At what biaxial strain in its plane does the ionisation energy of CrPSe4 (single layer) reach 5.956 eV, to within 0.020 eV? Calculations with HSE06 in VASP answer the question. The structures used here come from an earlier relaxation with PBEsol, a different method from the one used for the values. Any answer has to come from a short list, since runs are available at 0, +1.5, +3 and +6 % and nowhere in between.

Starting at +6 %, we obtain 6.307 eV. The search began at an extreme setting, and the result came out too high. That leaves settings on one side only. Trying +3 % next gives 6.154 eV. If the last two results are joined by a straight line, the target lies at about -0.9 %. The nearest setting available, 0 %, gives 5.967 eV. The run at 0 %, with 5.967 eV, meets the target, so we can stop after three runs.

The table below lists every calculation described above, in the order in which it was carried out.

| strain (%) | ionisation energy (eV) |
|---|---|
| 6 | 6.307 |
| 3 | 6.154 |
| 0 | 5.967 |